The target for CaY2Te4 (P2/m) is a mean nearest-neighbour distance of 3.0295 Å, within 0.0100 Å. The setting to find is the share of Te replaced by Se, and PBEsol calculations in VASP 6.6.1 are used for it. Calculations can be done at 0, 25, 50, 75 and 100 % and at no other setting.

Run one is at 75 % and yields 2.8555 Å.

The value is below the target. To see which way the setting acts, we try 100 % and get 2.8340 Å.

The result moved away from the target, so we go to the other side, at 25 %, and get 2.9532 Å.

The direction is right but the step was too short. Going further, to 0 %, gives 3.0354 Å.

That is within the tolerance, so the search stops here.

An interpolation between the runs suggests that 3.0295 Å is hit exactly at about 1.8 %.

Below is a summary of the runs, in the sequence they were carried out.

```json
[
  {"share replaced (%)": 75, "mean nearest-neighbour distance (Å)": 2.8555},
  {"share replaced (%)": 100, "mean nearest-neighbour distance (Å)": 2.8340},
  {"share replaced (%)": 25, "mean nearest-neighbour distance (Å)": 2.9532},
  {"share replaced (%)": 0, "mean nearest-neighbour distance (Å)": 3.0354}
]
```